To identify which of 13 crystals of space group I-4 reaches a band gap of 2.8 eV, within 0.2 eV, the candidates are calculated in turn with LDA in GPAW 26.7.0. The geometries were taken from an earlier relaxation with PBEsol.

The mean atomic mass of each candidate is already known and is listed below.

```
candidate   mean atomic mass (u)
BeSeO4                      25.3
In2CuAgS4                   66.2
TiSi5N8                     21.5
HgAl2Se4                    81.5
Zn5Te4Se                    91.6
ZnCdSiTe4                  102.3
CuAg2AsSe4                  83.8
Zn4SiGeO8                   35.0
Tl2CuAgS4                   88.6
In2HgSe4                   106.6
BaCaMo2O8                   41.4
BaSrHfSnO6                  61.8
ZrHfSiGeO8                  41.5
```

Among crystals of space group I-4, a smaller band gap is mostly seen where the mean atomic mass is higher, according to earlier results. This guides the selection.

The first candidate is In2CuAgS4, for which a band gap of 0.0 eV is obtained.

The result falls short of the target, and a candidate with a lower mean atomic mass is therefore chosen, namely TiSi5N8 (21.5 u). It yields 2.7 eV.

The target is met by this crystal, so no further candidates are examined.